At which biaxial strain in the (001) plane does the mean nearest-neighbour distance of MgZnCd6Hg2Te10 (Pm) come to 2.8336 Å, within 0.0010 Å? We answer this with PBE runs in VASP. The setup allows runs at -2, -1, 0, +1 and +2 % and at no other settings.

Starting point 0 %. Result: 2.8241 Å.

The value so far is too low. Since stretching a crystal usually moves its atoms apart, the next run moves to +2 %, which gives 2.8342 Å. The value is close enough to 2.8336 Å, so the search closes after two runs.